# Search among crystals of space group P-42m for a crystal with a set formation energy

It is to be found which of 16 crystals of space group P-42m reaches a formation energy of -0.3925 eV/atom to within 0.0500 eV/atom. For this, PBEsol calculations in Quantum ESPRESSO are run on one candidate at a time. Below, the candidates are listed together with their mean nearest-neighbour distance, known from earlier calculations.

| candidate | mean nearest-neighbour distance (Å) |
|---|---|
| ZnCdCu4Sn2S8 | 2.3163 |
| Zn4TeSe2S | 2.4100 |
| AlGa2SbN4 | 1.9786 |
| ScAl2GaN4 | 1.9377 |
| CaCdCu4Sn2S8 | 2.3480 |
| Si14GePb | 2.3768 |
| B4SbAs2P | 2.0477 |
| AlGaIn2As4 | 2.5103 |
| Zn2CdP2 | 2.4765 |
| ScAlGa2N4 | 1.9424 |
| Au8SO3 | 2.0570 |
| Zn2CdAs2 | 2.5681 |
| Li8SO3 | 1.8222 |
| Zn2CdSb2 | 2.7366 |
| In4Sb2AsP | 2.6557 |
| TaCuAg2Se4 | 2.4559 |

The selection is guided by a trend seen in earlier results for crystals of space group P-42m: where the mean nearest-neighbour distance is larger, the formation energy is mostly higher as well.

A first calculation was made for Zn4TeSe2S, giving -0.6030 eV/atom. The value is too low. The search moves to a larger mean nearest-neighbour distance. For AlGaIn2As4, with 2.5103 Å, the result is -0.2667 eV/atom. According to a straight line through the last two results, a mean nearest-neighbour distance of about 2.4728 Å is needed. The nearest remaining candidate, Zn2CdP2 (2.4765 Å), gave 0.0867 eV/atom. Contrary to the rule of thumb, Zn2CdP2 gave a value further from the target, which shows that the mean nearest-neighbour distance does not decide the matter alone. The search was then continued. Since the result was too high, TaCuAg2Se4 was chosen next for its smaller mean nearest-neighbour distance of 2.4559 Å. A value of -0.4150 eV/atom was obtained. With this result, the crystal sought is identified, and the search is stopped.